We want to find, among 10 aluminium-doped crystals that contain sulfur, a crystal with a change in volume per atom of -1.6 %, allowing 0.1 % either way. The change in volume per atom is calculated for one candidate after another with PBEsol in Quantum ESPRESSO.

Before we start, it helps to look at the distance to the site's neighbours of each candidate, which is known from earlier calculations.

| candidate | crystal structure | defect | mean distance to neighbours (Å) |
|---|---|---|---|
| Cd2HgS3 | I-4m2 | Al-doped, cell of 30 atoms | 2.29 |
| Zn2Cd2SeS3 | Cm | Al-doped, cell of 32 atoms | 2.30 |
| Cd4Te2SeS | R3m | Al-doped, cell of 32 atoms | 2.53 |
| ZnHgSeS | P3m1 | Al-doped, cell of 36 atoms | 2.37 |
| Zn3Cd3TeS5 | P3m1 | Al-doped, cell of 36 atoms | 2.33 |
| CdHgS2 | R3m | Al-doped, cell of 28 atoms | 2.29 |
| Cd3Se2S | P3m1 | Al-doped, cell of 36 atoms | 2.43 |
| ZnHgTeS | P3m1 | Al-doped, cell of 32 atoms | 2.32 |
| TiSnS4 | I-4 | Al-doped, cell of 30 atoms | 2.26 |
| CdS | wurtzite | Al-doped, cell of 36 atoms | 2.30 |

A useful pattern from earlier results: among aluminium-doped crystals that contain sulfur, a larger distance to the site's neighbours mostly comes with a larger change in volume per atom. We will use this as a guide.

We start with Al-doped Cd4Te2SeS. The calculation gives -0.4 %.

Too high. The next candidate should have a smaller distance to the site's neighbours, so we take Al-doped Cd3Se2S, at 2.43 Å, and get -0.3 %.

For Al-doped Cd3Se2S the value went the wrong way, which the rule of thumb did not predict. This shows the distance to the site's neighbours is only part of the story, and the search continues. We are above the target, so we go to Al-doped Zn2Cd2SeS3, whose distance to the site's neighbours of 2.30 Å is smaller. This gives -0.4 %.

The result is above the target. Following the rule of thumb, we move to a smaller distance to the site's neighbours and choose Al-doped TiSnS4 (2.26 Å), which gives -1.6 %.

This lies within the tolerance, so the search ends with this crystal.